### Pressure required for a given minimum direct gap of GeSnS2 (Pmn2_1)

The question is which pressure brings the minimum direct gap of GeSnS2 (Pmn2_1) to 1.073 eV, within 0.020 eV. It is answered by rVV10 calculations carried out with VASP. Runs are available at 0, 2, 4 and 8 GPa and at no intermediate or further settings.

The first calculation is done at 0 GPa and gives 1.233 eV. The first run used a setting at one end of the available range, and the result was too high. Only settings on one side are therefore left, and 4 GPa was run next. It gave 1.061 eV.

This is within the tolerance, so the search ends after two runs. The interpolated setting that gives exactly 1.073 eV is about 3.72 GPa.